The aim of this series of runs is to find the biaxial strain in the (001) plane at which the volume per atom of ZrO2 (P2_1/c) reaches 11.48 Å³, within 0.03 Å³. Each run is a PBEsol calculation in VASP 6.6.1. Calculations in this data set can be run only at -4.5, -3, -1.5 and 0 %, and no intermediate settings are available.

At 0 %, the starting point, the calculation yields 11.65 Å³.
The value so far was too high, and since stretching a crystal usually gives it more volume, the search moved to −3 %, which gave 11.31 Å³.
From a straight line through the previous two points, the target should lie at about −1.5 %. The run at −1.5 %, the closest setting available, returns 11.48 Å³.
That result lies close enough to the target of 11.48 Å³, and no further runs were needed.